**Search for the share of S replaced by Se that gives HfS2 (single layer) the wanted ionisation energy**

At which share of S replaced by Se does the ionisation energy of HfS2 (single layer) reach 5.716 eV, within 0.040 eV? This was determined with vdW-DF-cx calculations in Quantum ESPRESSO 7.5. Before these calculations, the structures had been relaxed with PBE. Runs are restricted to 0, 25, 50, 75 and 100 %.

At 25 %, the initial value is 6.151 eV. A second run at 75 % is needed, since the first value lies above the target and says nothing about the direction. It returns 5.818 eV. A linear estimate from the last two points puts the target near 90 %, so the next run is at 100 %, the closest available setting. It yields 5.696 eV. This lies within the tolerance, so the search ends here.